BaSr2Ti2SnO9 (P3m1): finding the biaxial strain in the (11-20) plane that gives a chosen density

Which biaxial strain in the (11-20) plane brings the density of BaSr2Ti2SnO9 (P3m1) to 5.72 g/cm³, within 0.02 g/cm³? Calculations with rigid-ion Morse, carried out in LAMMPS 22 Jul 2025, settle this. Runs are possible at 0, +1, +2 and +3 % and at no other setting.

At 0 %, the calculation yields 5.83 g/cm³. The current value is too high. Since stretching a crystal usually lowers its density, the setting should move accordingly. The next run uses +2 %. Its value is 5.67 g/cm³. A straight line through the last two runs reaches the target at about +1.4 %. The nearest available setting is +1 %, and it gives 5.75 g/cm³. Between the neighbouring settings +1 % and +2 %, the result passes the target of 5.72 g/cm³. Neither setting comes within the tolerance. The closest value belongs to +1 % and is 5.75 g/cm³. An estimate by straight-line interpolation gives about +1.4 % for the target.

The table below lists all runs described above in the order in which they were made.

| strain (%) | density (g/cm³) |
|---|---|
| 0 | 5.83 |
| 2 | 5.67 |
| 1 | 5.75 |